The task is to find, among 10 films with (10-10) faces, one whose density of states near the Fermi level is 0.63 states/eV per atom, within 0.04 states/eV per atom. Candidates are calculated one after another with r2SCAN in the unnamed code. Earlier calculations give the following values of mean nearest-neighbour distance for the candidates:

<table>
<tr><th>candidate</th><th>crystal structure</th><th>film</th><th>mean nearest-neighbour distance (Å)</th></tr>
<tr><td>NbS(10-10)</td><td>NiAs type</td><td>14.1 Å</td><td>2.4647</td></tr>
<tr><td>ZrO(10-10)</td><td>P-62m</td><td>16.7 Å</td><td>2.1829</td></tr>
<tr><td>CrAg2O2(10-10)</td><td>–</td><td>10 Å, Ag at the surface</td><td>2.0390</td></tr>
<tr><td>Os(10-10)</td><td>hcp</td><td>11.9 Å</td><td>2.6485</td></tr>
<tr><td>Zr6ZnSb2(10-10)</td><td>P-62m</td><td>6.6 Å</td><td>2.8216</td></tr>
<tr><td>Ti6NO(10-10)</td><td>P-31c</td><td>8.9 Å</td><td>2.0409</td></tr>
<tr><td>Mo2C(10-10)</td><td>P-31m</td><td>4.5 Å</td><td>2.0597</td></tr>
<tr><td>CuPd(10-10)</td><td>–</td><td>9 Å, Cu at the surface</td><td>2.5315</td></tr>
<tr><td>Ti3Al2Mo(10-10)</td><td>P-3m1</td><td>3.9 Å</td><td>2.6469</td></tr>
<tr><td>Pd(10-10)</td><td>–</td><td>9 Å, Pd at the surface</td><td>2.6570</td></tr>
</table>

We choose candidates with one rule in mind: in earlier results for films with (10-10) faces, those with a larger mean nearest-neighbour distance mostly had a higher density of states near the Fermi level.

The first candidate is Os(10-10), with a density of states near the Fermi level of 0.84 states/eV per atom.

The last value is too high. A smaller mean nearest-neighbour distance points to NbS(10-10), at 2.4647 Å, which gives 0.61 states/eV per atom.

This is the crystal we were looking for, so the search ends here.